The question addressed is which biaxial strain in the (001) plane brings the volume per atom of TaNbN (Cm) to 13.257 Å³, within 0.020 Å³. Answers are obtained from PBEsol calculations carried out in VASP. Calculations are available only at the following settings: -1.5, -0.75, 0, +0.75 and +1.5 %.

The initial setting is 0 %. This gives 13.146 Å³. The result up to this point is too low. Given that stretching a crystal usually gives it more volume, the setting +0.75 % is examined next. It gives 13.255 Å³. This value satisfies the tolerance, and the search therefore ends.